The target is a minimum direct gap of 2.9 eV, with a tolerance of 0.2 eV. We compute candidates from 12 crystals that contain aluminium one after the other, using G0W0@PBEsol in VASP 6.6.1. Before these calculations, we relax the crystal structures with r2SCAN. The following table gives the known mean atomic mass of each candidate:

| candidate | mean atomic mass (u) |
|---|---|
| AlInBAs3 (Cm) | 62.9 |
| GaAlAs2 (P3m1) | 61.6 |
| LaAl2BiO6 (P4/mmm) | 49.8 |
| AlGa5N6 (R3) | 38.3 |
| Be2AlCuS4 (I-42m) | 29.6 |
| AlAs (zinc blende) | 51.0 |
| ScAlO3 (R-3c) | 24.0 |
| SrZrAl2O6 (R32) | 32.9 |
| AlInP2 (Pmn2_1) | 50.9 |
| YAlO3 (P6_3/mmc) | 32.8 |
| ScAlO3 (P4/mbm) | 24.0 |
| Al2O3 (Cmcm) | 20.4 |

Among crystals that contain aluminium, a higher mean atomic mass has mostly gone together with a smaller minimum direct gap in earlier results, and the search makes use of this. The search opens with AlGa5N6. Its minimum direct gap is 3.6 eV. Since the result is too high, we go to a higher mean atomic mass: LaAl2BiO6, at 49.8 u, gives 4.6 eV. The result for LaAl2BiO6 moves away from the target, against the rule of thumb. The mean atomic mass is not all that counts. We continue the search. Since the result is too high, we go to a higher mean atomic mass: AlInBAs3, at 62.9 u, gives 1.1 eV. To raise the result, we pick AlAs, whose mean atomic mass is lower at 51.0 u. The calculation gives 2.9 eV. That is within the tolerance, so the search has found its crystal.